We search for the share of S replaced by Se that brings the band gap of S (P3_121) to 1.828 eV ± 0.070 eV, using PBE+D3(BJ) in VASP. No settings other than 0, 33.3, 66.7 and 100 % can be run.

The search begins at 33.3 %, with a result of 1.407 eV. This is too low, and one run does not show which way to go. A second run at 66.7 % gives 0.957 eV. A straight line through the last two runs reaches the target at about 2 %. The nearest available setting is 0 %, which gives 1.841 eV. The tolerance is met, and the search concludes.

All runs described above are listed below in the order they were made.

| share replaced (%) | band gap (eV) |
|---|---|
| 33.3 | 1.407 |
| 66.7 | 0.957 |
| 0 | 1.841 |